Selecting among crystals of space group R-3m by their minimum direct gap

Among 10 crystals of space group R-3m, we look for one with a minimum direct gap of 4.2 eV, within 0.1 eV, calculating the minimum direct gap with mBJ in VASP for one candidate at a time. We used structures that had previously been relaxed with PBEsol.

For guidance we list the known mean atomic mass of each candidate:

```
candidate   mean atomic mass (u)
RbInSe2                       90
LiAlO2                        16
Mg3ZnSn2O8                    36
Zr3HfO8                       48
LiGaO2                        27
YSc2Ga2N5                     39
Mg5Zn2O7                      26
Mg2SeS                        40
MgGeN2                        31
LiInO2                        38
```

Among crystals of space group R-3m, a higher mean atomic mass has mostly gone together with a smaller minimum direct gap in earlier results. This trend guides which candidate we try next. Calculating Mg2SeS first, we find a minimum direct gap of 3.8 eV. Being below the target, this calls for a candidate with a lower mean atomic mass. Mg3ZnSn2O8, at 36 u, gives 2.8 eV. Mg3ZnSn2O8 does not follow the rule of thumb: its result lies further from the target, so the mean atomic mass is not the whole story. The search continues. Being below the target, this calls for a candidate with a lower mean atomic mass. LiAlO2, at 16 u, gives 8.5 eV. A straight line through the last two results puts the target at a mean atomic mass of about 31 u. Of the candidates left, MgGeN2 comes nearest, with 31 u, and it gives 4.2 eV. This is close enough to 4.2 eV to satisfy the tolerance, and we take this crystal as the result.